Adjusting biaxial strain in the (11-20) plane to reach a specified density in InCuO2 (R-3m)

Which biaxial strain in the (11-20) plane gives InCuO2 (R-3m) a density of 6.31 g/cm³, to within 0.01 g/cm³? This is determined by calculations with PET-OMAD-S in UPET 0.3.1. Calculations are limited to 0, +0.75, +1.5 and +2.25 %.

At 0 %, the result is 6.40 g/cm³.

Value too high. The correction follows from the fact that stretching a crystal usually lowers its density, so +1.5 % is run next and gives 6.31 g/cm³. That meets the target of 6.31 g/cm³. Search complete.